## Searching crystals of space group I-42d for a target band gap

One at a time, 12 crystals of space group I-42d are calculated with DD-r2SCANH in VASP 6.6.1 until one shows a band gap of 1.2 eV, within 0.2 eV. Structural relaxation preceded these calculations and was done with HSE06.

Listed below is the mean atomic mass of every candidate, which is known in advance.

| candidate | mean atomic mass (u) |
|---|---|
| AgGaS2 | 60.43 |
| GeSe2 | 76.86 |
| Cd2SeS | 83.96 |
| SiS2 | 30.74 |
| AlAgS2 | 49.74 |
| AlAuS2 | 72.02 |
| ZnSiAs2 | 60.83 |
| ZnSiP2 | 38.85 |
| AlAuSe2 | 95.47 |
| AlAgTe2 | 97.51 |
| Mg2GeO4 | 26.46 |
| SiO2 | 20.03 |

Among crystals of space group I-42d, a higher mean atomic mass has mostly gone with a smaller band gap in earlier results, and this guides the search.

1. For AgGaS2, the first candidate, the result is 2.6 eV.
2. With the result above the target, AlAuS2 is chosen for its higher mean atomic mass of 72.02 u. It gives 2.2 eV.
3. Since the result is too high, the next candidate has a higher mean atomic mass. This is Cd2SeS, at 83.96 u, and it gives 2.0 eV.
4. Too high a result calls for a higher mean atomic mass, and AlAuSe2, with 95.47 u, gives 1.3 eV.

Since this is within the tolerance of the target value, this crystal is the one that was looked for, found after four runs.